Here's the question. At what pressure does the mean nearest-neighbour distance of BaZrAl2O6 (R32) reach 1.9843 Å, within 0.0020 Å? We answer it with PBE calculations in VASP 6.6.1. The choices are 0, 4, 8 and 12 GPa. Those are the only settings we can run.

At 0 GPa, the result is 2.0112 Å. That's our starting point.

So far the value is too high. We know that pressure usually brings the atoms closer together. So the next setting is 8 GPa. It gives 1.9842 Å.

That is close enough to 1.9843 Å. The search is done after two runs.

If we interpolate between the runs, we'd hit exactly 1.9843 Å at about 7.97 GPa.